**Among crystals that contain manganese: a crystal with a specified density of states near the Fermi level**

One candidate at a time, the density of states near the Fermi level of 9 crystals that contain manganese is calculated with LDA (VWN) in FLEUR MaX-R8.1 until one comes to 0.23 states/eV per atom within 0.01 states/eV per atom. The crystal structures had been relaxed beforehand with LDA.

Each candidate's mean atomic mass is known in advance:

| candidate | structure | mean atomic mass (u) |
|---|---|---|
| Mn2CoAuO4 | Pmmm | 53.7 |
| VMn | CsCl type | 52.9 |
| Mn2Co4SiSb | R-3m | 61.9 |
| VMn2AuO4 | Pmmm | 52.7 |
| MnCdTe2 | P-3m1 | 105.6 |
| Mn2AuPd | Heusler | 103.3 |
| TiMn2AuO4 | Pmmm | 52.3 |
| Mn2NiAuO4 | Pmmm | 53.7 |
| Mn2Co4GeSb | R-3m | 67.5 |

Among crystals that contain manganese, a higher mean atomic mass has mostly gone with a higher density of states near the Fermi level in earlier results. The choice follows this. Candidate one is Mn2Co4SiSb: 0.75 states/eV per atom. Too high, so the search moves to a lower mean atomic mass and takes TiMn2AuO4, with 52.3 u. The result is 0.23 states/eV per atom. This crystal is the one sought, and the search ends.